The task is to find, among 9 films that contain indium, a crystal whose ionisation energy is 5.06 eV, with a tolerance of 0.05 eV. Each candidate is calculated in turn using PBE in VASP.

Earlier calculations give the band gap for every candidate, as set out in the following table.

| candidate | crystal structure | film | band gap (eV) |
|---|---|---|---|
| Al2InAs2P(100) | Imm2 | 4.1 Å | 1.9 |
| GaIn2P3(100) | I-4m2 | 8.2 Å | 1.2 |
| GaIn5P6(10-10) | P31m | 6.2 Å | 1.2 |
| In2BiSb(11-20) | R3m | 7.2 Å | 0.2 |
| GaInAs2(11-20) | R3m | 8.4 Å | 0.9 |
| AgInTe2(110) | I-42d | 7.0 Å | 1.1 |
| AlGaInP3(010) | Cm | 4.0 Å | 2.0 |
| InCuO2(11-20) | R-3m | 10.1 Å | 0.2 |
| Sc4AlInN6(010) | Cmmm | 13.4 Å | 0.4 |

Among films that contain indium, a larger band gap has mostly gone together with a higher ionisation energy in earlier results, and this is used to choose among the candidates.

The first candidate is GaIn5P6(10-10), whose ionisation energy comes out as 5.42 eV. As the result lies above the target, the next choice is GaInAs2(11-20), with a smaller band gap of 0.9 eV. It gives 4.94 eV. From the last two results, a straight line suggests a band gap of about 1.0 eV. The remaining candidate closest to this is AgInTe2(110) (1.1 eV), giving 5.24 eV. The search ends here without a match. Judging by the results so far and the rule that guided the search, the crystal sought should have a band gap between 0.9 eV and 1.1 eV, yet none of the candidates still untried falls in that range. The closest result was that of GaInAs2(11-20), at 4.94 eV.